The biaxial strain in the (0001) plane is sought at which the minimum direct gap of MgCd2S3 (P3m1) comes to 2.33 eV (tolerance 0.01 eV). Method: HSE06@PBE in GPAW. Structures: relaxed with PBEsol before these calculations. Runs are possible only at 0, +1.2, +2.4 and +3.6 %.

The first run, at 0 %, gives 2.55 eV. Since the first run, at an end setting, already gave a value that is too high, only one side is left. Next: +2.4 %, giving 2.45 eV. Still short of the target, so the next run goes further, to +3.6 %, and gives 2.33 eV. This lies within the tolerance. Done after three runs.

Each run described so far appears below, first to last.

| strain (%) | minimum direct gap (eV) |
|---|---|
| 0 | 2.55 |
| 2.4 | 2.45 |
| 3.6 | 2.33 |